### Screening films with (10-10) faces by ionisation energy

The task: find one of 11 films with (10-10) faces whose ionisation energy is 5.101 eV, within 0.080 eV. We calculate candidates one by one with PBE in VASP. Earlier calculations give the band gap of each candidate. The table lists them.

```
candidate	crystal structure	film	band gap (eV)
CdSn2Te3(10-10)	P-3m1	7.8 Å	0.5
Cd3Te2S(10-10)	–	12 Å, S at the surface	1.0
AlP(10-10)	wurtzite	13.5 Å	1.8
HgTe(10-10)	P3_121	9.6 Å	0.6
ZrHfC2(10-10)	R-3m	3.8 Å	0.4
Zn3Si2GeN6(10-10)	P31m	14.0 Å	0.4
CaMgS2(10-10)	R-3m	4.5 Å	2.3
Zn4SeS3(10-10)	–	13 Å, Se at the surface	1.7
BP(10-10)	wurtzite	8.3 Å	0.7
NaSrP(10-10)	P-62m	6.7 Å	0.4
SiC(10-10)	wurtzite	13.4 Å, H-capped	2.6
```

For films with (10-10) faces, earlier results link the two properties: when the band gap is larger, the ionisation energy is mostly higher. We choose candidates with this in mind.

1. ZrHfC2(10-10) goes first. It gives 3.580 eV.
2. The value falls short. We choose AlP(10-10), whose band gap of 1.8 eV is larger. The calculation yields 5.674 eV.
3. Too high. Cd3Te2S(10-10) has a smaller band gap, 1.0 eV. Its result is 5.531 eV.
4. This is too high. So we pick a crystal with a smaller band gap: HgTe(10-10), with 0.6 eV. It gives 4.767 eV.
5. A straight line through the last two results puts the target at a band gap of about 0.8 eV. BP(10-10) comes nearest among those left, with 0.7 eV. It gives 5.139 eV.

This is within the tolerance of the target, and the search stops after five runs.